The task in this entry is to find, among 12 crystals of space group P4/mmm that contain copper, one whose maximum atomic spin moment is 2.62 μB within 0.09 μB. Each candidate is calculated separately with PBEsol in GPAW. The following table collects the densities of states near the Fermi level of the candidates, taken from earlier calculations.

\begin{tabular}{lr}
\hline
candidate & DOS within 0.2 eV of the Fermi level (states/eV per atom) \\
\hline
Co5NiCu2 & 1.1 \\
Co7Cu & 1.1 \\
MnAl2Cu & 0.5 \\
Fe5CoCuPt & 0.9 \\
FeCo2Cu & 0.7 \\
Sc2V2CoCu & 0.8 \\
FeCuPt2 & 0.8 \\
TiCu2Pd & 1.5 \\
ScTiCu2 & 1.1 \\
AlCo2Cu & 1.2 \\
Co2Cu & 1.4 \\
MnCu3N & 0.5 \\
\hline
\end{tabular}

For crystals of space group P4/mmm that contain copper, earlier results show that a smaller maximum atomic spin moment mostly comes with a higher density of states near the Fermi level. This guides my choice among the candidates.

Co2Cu comes first and gives 1.73 μB.

The value falls short of the target. Next comes Co5NiCu2, with a lower density of states near the Fermi level of 1.1 states/eV per atom, and it gives 1.65 μB.

This goes against the rule: Co5NiCu2 lies further from the target than before. So density of states near the Fermi level alone does not settle the matter, and I continue. To bring the value up I take Sc2V2CoCu, whose density of states near the Fermi level of 0.8 states/eV per atom is lower. It yields 0.67 μB.

Contrary to the rule of thumb, Sc2V2CoCu lands further from the target. The density of states near the Fermi level evidently does not decide everything, and the search goes on. To bring the value up I take MnCu3N, whose density of states near the Fermi level of 0.5 states/eV per atom is lower. It yields 2.85 μB.

Too high. I therefore pick FeCo2Cu, whose density of states near the Fermi level is higher at 0.7 states/eV per atom, and obtain 2.63 μB.

This is the crystal I was looking for.